## Volume per atom of La2SnPbO6 (R-3) as a function of biaxial strain in the (0001) plane

The target is a volume per atom of 16.329 Å³ for La2SnPbO6 (R-3), within 0.030 Å³. To find the biaxial strain in the (0001) plane that gives it, runs with PBEsol in VASP were made. At present, runs can be set up at -1, 0, +1 and +2 % only.

The first run, at 0 %, gives 15.881 Å³.

It is known that stretching a crystal usually gives it more volume. As the current value is too low, the next setting is +2 %, and it gives 16.311 Å³.

The target of 16.329 Å³ is met within the tolerance, and no further runs are needed.